**Biaxial strain in the (010) plane as a means to set the volume per atom of Ta3Mo5 (Pmmm)**

For Ta3Mo5 (Pmmm), the volume per atom is to reach 15.813 Å³, within 0.050 Å³. The biaxial strain in the (010) plane needed for this is found with EAM calculations in LAMMPS 22 Jul 2025. The available runs are limited to -3, -1.5, 0, +1.5 and +3 %.

The search starts at 0 %. This gives 16.369 Å³.

The next run uses −1.5 % and gives 16.099 Å³. This choice follows from the last result, which was too high, and from the fact that stretching a crystal usually gives it more volume.

A straight line through the last two runs reaches the target at about −3.1 %. The nearest setting available is −3 %. It gives 15.822 Å³.

With this, the target is reached. Three runs were needed in total.

The following table gives every run in this section, in the order in which it was carried out.

```
strain (%)	volume per atom (Å³)
0	16.369
-1.5	16.099
-3	15.822
```